The question is at which biaxial strain in the (0001) plane the in-plane stress of Sc2Ge2Te5 (P-3m1) reaches 0.90 GPa, within 0.20 GPa. We answer it with rVV10 calculations in the unnamed code. Runs exist for -2.4, -1.2, +1.2 and +2.4 %. Those are the only settings we can pick from.

We start at −2.4 % and get −2.08 GPa. The value so far is too low. We know that more stretching needs more tensile stress, so the next setting should lie on the side that corrects this. That points to +1.2 %, which gives 0.92 GPa. Since this is within the tolerance of the target value, there is no need for another run. Interpolating between the runs, we'd hit exactly 0.90 GPa at about +1.18 %.